This search identifies, among 10 crystals that contain silicon, a crystal whose density equals 4.43 g/cm³ within 0.20 g/cm³, calculating one candidate at a time (PET-MAD-S 1.6+D3(BJ), UPET 0.3.1).

The mean atomic mass, already known, is listed for each candidate:

```
candidate	structure	mean atomic mass (u)
SiPbP2	R3m	74
SiGeO4	P2_1/c	27
W2MoSi4Ge2	C2	80
SiPbO3	Amm2	57
SiSn	wurtzite	73
LiGaSiO4	C2/m	24
Si2GeSnO8	Cmmm	31
HfSiSn2O8	Cmmm	48
Si2GeN4	Imma	26
WSi2	P6_222	80
```

Among crystals that contain silicon, a higher mean atomic mass has mostly gone with a higher density in earlier results, and this guides the search.

First, HfSiSn2O8 is calculated: 7.23 g/cm³. Since the value lies above the target, we turn to LiGaSiO4, whose mean atomic mass is lower at 24 u. It gives 4.31 g/cm³. With this result, the crystal matching 4.43 g/cm³ is found.